Selecting from crystals that contain germanium by electronic permittivity

Calculations with r2SCAN+D3(BJ)-ATM in the unnamed plane-wave code, one candidate at a time, are to find which of 10 crystals that contain germanium has an electronic permittivity of 3.59 within 0.08.

The table below lists the band gap of every candidate, taken from earlier calculations.

| candidate | band gap (eV) |
|---|---|
| SiGeSn2O8 (I-4m2) | 2.6 |
| TiGeO4 (I-4m2) | 2.8 |
| GeSn3S8 (I-42m) | 1.4 |
| SiGeO4 (P1) | 5.2 |
| Sr2HfGeO6 (Fm-3m) | 5.4 |
| MgGeO3 (Cmcm) | 3.7 |
| Mg2SiGeP4 (I-4) | 1.7 |
| Ge3SnS8 (I-42m) | 1.4 |
| Ti2SiGeO8 (I-4m2) | 3.1 |
| GeO2 (Pbcn) | 2.9 |

Earlier results for crystals that contain germanium show that those with a larger band gap mostly have a lower electronic permittivity. The choice of candidate follows this rule.

The search starts with GeSn3S8, which gives 5.67. Since the result is too high, GeO2 is taken next, with its larger band gap of 2.9 eV. It gives 4.09. The last two results, joined by a straight line, point to a band gap of about 3.4 eV. Of the remaining crystals, Ti2SiGeO8, with 3.1 eV, is closest and gives 5.42. For Ti2SiGeO8, the result departs from the target despite the rule of thumb. The band gap is evidently not the only factor, and the search proceeds. Since the result lies above the target, the next candidate should have a larger band gap. The choice is SiGeO4 (5.2 eV), giving 2.15. The result is too low, which points to a smaller band gap. The next candidate is therefore MgGeO3, with a band gap of 3.7 eV, and it gives 3.64. This is the crystal in question, and no further candidates need be examined.